We want to find the strain along [110] under uniaxial stress that brings the uniaxial stress of AlNi (CsCl type) to 2.6 GPa, give or take 0.5 GPa, using r2SCAN in the unnamed plane-wave code. Runs can be done at -2, -1, +1 and +2 %, but not at any setting in between or beyond.

Our starting point is -1 %, which gives -2.7 GPa. The current result is too low. Given that more stretching needs more tensile stress, the setting +2 % is the sensible next step, and it yields 5.2 GPa. A straight line through the last two runs reaches the target at about +1.0 %. The nearest available setting is +1 %, which gives 2.7 GPa. That is close enough to the target of 2.6 GPa, so the search ends after three runs.